Finding the biaxial strain in the (010) plane at which Al8Cu3Ir (C222) reaches a given in-plane stress

Consider Al8Cu3Ir (C222). Calculations with PBE in VASP are used to find the biaxial strain in the (010) plane at which its in-plane stress equals -7.3 GPa, to within 0.6 GPa. In this exercise the calculations can be carried out only at the settings -3, -1.5, +1.5 and +3 %, so the answer must be chosen from among these values.

Starting at +1.5 %, we find 2.9 GPa.

So far the value is too high. Since more stretching needs more tensile stress, the next setting should lie on the side that corrects this, and we therefore try -3 %, which gives -7.3 GPa.

Since this is close enough to the target of -7.3 GPa, no further runs are needed.